**Finding the biaxial strain in the (0001) plane that gives Os (hcp) a target phonon-limited resistivity at 300 K**

For Os (hcp), the biaxial strain in the (0001) plane is varied until the phonon-limited resistivity at 300 K reaches 7.38 μΩ cm within 0.09 μΩ cm. Each run is a PBEsol calculation in the unnamed plane-wave code. The data set covers -1.6, -0.8, 0, +0.8 and +1.6 % and no intermediate settings.

First, at 0 %: 6.90 μΩ cm. One run cannot show the direction, and this one came out too low. The next run, at −0.8 %, gives 6.48 μΩ cm. By a linear estimate from the last two runs, the target lies at about +0.91 %. Running at +0.8 %, the nearest available setting, gives 7.35 μΩ cm. This is within the tolerance, so the search ends here.